We have 14 copper-doped crystals. We want one with a maximum gap near the Fermi level of 1.82 eV, give or take 0.10 eV. Each candidate is calculated in turn with LDA in VASP. Previous calculations already give one property for each candidate. That property is the change in volume per atom. The table shows it.

```
candidate,crystal structure,defect,change in volume (%)
ZnCd3S4,P-43m,"Cu-doped, cell of 32 atoms",-2.4
MgO,P4_2/mnm,"Cu-doped, cell of 32 atoms",-0.1
MgSnSeS,R3m,"Cu-doped, cell of 28 atoms",-1.4
MgGeN2,Pna2_1,"Cu-doped, cell of 32 atoms",-0.7
MgZnO2,R-3m,"Cu-doped, cell of 28 atoms",-0.3
Cd6TeSe5,R3,"Cu-doped, cell of 24 atoms",-2.8
BaCdAsF,P4/nmm,"Cu-doped, cell of 32 atoms",-1.5
Mg2Zn3O5,Cm,"Cu-doped, cell of 30 atoms",-0.2
K2PtS2,Immm,"Cu-doped, cell of 35 atoms",-0.4
ZnCdSn2O6,R3,"Cu-doped, cell of 40 atoms",-1.6
MgZn2O3,Cm,"Cu-doped, cell of 36 atoms",-0.2
Mg2SiGeO6,R3,"Cu-doped, cell of 40 atoms",0.1
RbKCl2,P4/mmm,"Cu-doped, cell of 32 atoms",-1.1
Mg3Zn2O5,C2/m,"Cu-doped, cell of 30 atoms",-0.3
```

Among copper-doped crystals, a larger change in volume per atom mostly goes with a larger maximum gap near the Fermi level. Earlier results show this. It guides which candidate to try next.

1. The first candidate is Cu-doped MgO. Its maximum gap near the Fermi level comes out as 1.98 eV.
2. The result is too high. Cu-doped MgZnO2 has a smaller change in volume per atom, namely -0.3 %. It comes out at 1.77 eV.

The target was 1.82 eV. This crystal meets it, so the search stops here.